The question is at which biaxial strain in the (0001) plane the volume per atom of Pb5Te2Se2S (R3m) reaches 30.346 Å³, within 0.050 Å³. Calculations with PBEsol in VASP answer it. The permitted settings are -1.2, 0, +1.2 and +2.4 %. Runs at other settings are not possible.

The search starts at +1.2 %. The value there is 30.034 Å³. The result up to now is too low. The relevant fact is that stretching a crystal usually gives it more volume. This points toward +2.4 %. At +2.4 % the value is 30.333 Å³. The tolerance is met. The search is complete after two runs.